# Search over the biaxial strain in the (0001) plane for a target volume per atom of HfMoN2 (P-6m2)

Calculations with r2SCAN in the unnamed plane-wave code are used to find the biaxial strain in the (0001) plane at which HfMoN2 (P-6m2) has a volume per atom of 10.88 Å³, to within 0.02 Å³. No settings other than -2, -1, 0, +1 and +2 % were considered in the runs.

The first calculation, at 0 %, results in 10.78 Å³.

The result is too low, and stretching a crystal usually gives it more volume. The next setting is therefore +1 %, for which 10.89 Å³ is obtained. This result lies within the tolerance, so no further runs are made.